Among 13 crystals that contain tantalum, we look for one whose formation energy equals 0.595 eV/atom to within 0.100 eV/atom. The formation energy is calculated with PBE in SIESTA, one candidate after another. Each candidate's volume per atom is already available from earlier calculations, and the table below sets these values out.

```json
[
  {"candidate": "TiTaNb2", "structure": "P4mm", "volume per atom (Å³)": 17.91},
  {"candidate": "Ti3Ta3Al2", "structure": "R32", "volume per atom (Å³)": 17.19},
  {"candidate": "TaNbCN", "structure": "Pmm2", "volume per atom (Å³)": 11.29},
  {"candidate": "ScTi6Ta", "structure": "P-6m2", "volume per atom (Å³)": 18.15},
  {"candidate": "TaSiGe2", "structure": "R3m", "volume per atom (Å³)": 23.44},
  {"candidate": "TaNbRe2", "structure": "C2/m", "volume per atom (Å³)": 16.39},
  {"candidate": "HfTa", "structure": "P-3m1", "volume per atom (Å³)": 20.42},
  {"candidate": "Na2TaNbO6", "structure": "P4/mmm", "volume per atom (Å³)": 12.57},
  {"candidate": "TaW6", "structure": "I4/mmm", "volume per atom (Å³)": 16.47},
  {"candidate": "TaNbCN", "structure": "R3m", "volume per atom (Å³)": 11.17},
  {"candidate": "Ba2ScTaO6", "structure": "P4/mmm", "volume per atom (Å³)": 14.34},
  {"candidate": "Ta2O5", "structure": "Pmmn", "volume per atom (Å³)": 14.12},
  {"candidate": "TaNbB2O8", "structure": "I-4m2", "volume per atom (Å³)": 9.07}
]
```

For crystals that contain tantalum, earlier results suggest that the volume per atom and the formation energy tend to rise together: a larger volume per atom mostly comes with a higher formation energy. This helps us choose among the candidates. The search opens with TaNbCN (R3m), whose calculated formation energy is -0.963 eV/atom. Since the value is too low, the search turns to a larger volume per atom, choosing TaW6 (16.47 Å³). It gives -0.060 eV/atom. If we draw a straight line through the last two results, the target falls at a volume per atom of roughly 20.31 Å³. The closest remaining candidate is HfTa, at 20.42 Å³, which yields 0.250 eV/atom. As the last result is too low, we pick TaSiGe2, whose volume per atom of 23.44 Å³ is larger, and find 0.627 eV/atom. That falls within the tolerance, so the search ends here with this crystal after four runs.